Worked example: searching crystals of space group P4mm that contain ruthenium for a target maximum zone-centre phonon frequency without LO shift

The task: among 10 crystals of space group P4mm that contain ruthenium, find one with a maximum zone-centre phonon frequency without LO shift of 284.10 cm⁻¹, give or take 20.00 cm⁻¹. Each candidate is calculated separately with MACE-MPA-0, using MACE.

For each candidate, the mean nearest-neighbour distance is known from earlier calculations and is shown in the table.

| candidate | mean nearest-neighbour distance (Å) |
|---|---|
| Ti3CoRuMo | 2.6490 |
| Co3Ni3Ru2 | 2.5354 |
| VPtRu3Si5 | 2.5139 |
| CoPtRu2Si8 | 2.4012 |
| Al3CoNiRu | 2.5130 |
| SrHfRu2Si2 | 2.6076 |
| ZrRuPb2O6 | 2.1369 |
| Ti3Ta2CuRu4 | 2.6711 |
| AlCoCuRu | 2.5075 |
| SrCaTiRuO6 | 2.1090 |

Earlier results for crystals of space group P4mm that contain ruthenium show that those with a larger mean nearest-neighbour distance mostly have a lower maximum zone-centre phonon frequency without LO shift. We use this to guide the choice.

Our first calculation is for SrCaTiRuO6, and it gives a maximum zone-centre phonon frequency without LO shift of 705.27 cm⁻¹.

Since the result exceeds the target, the next candidate has a larger mean nearest-neighbour distance. This is SrHfRu2Si2 (2.6076 Å), which gives 322.19 cm⁻¹.

A linear estimate from the last two results suggests a mean nearest-neighbour distance of roughly 2.6572 Å. We take Ti3CoRuMo, whose mean nearest-neighbour distance of 2.6490 Å is nearest, and get 292.96 cm⁻¹.

That matches the target of 284.10 cm⁻¹, so the search ends with this crystal.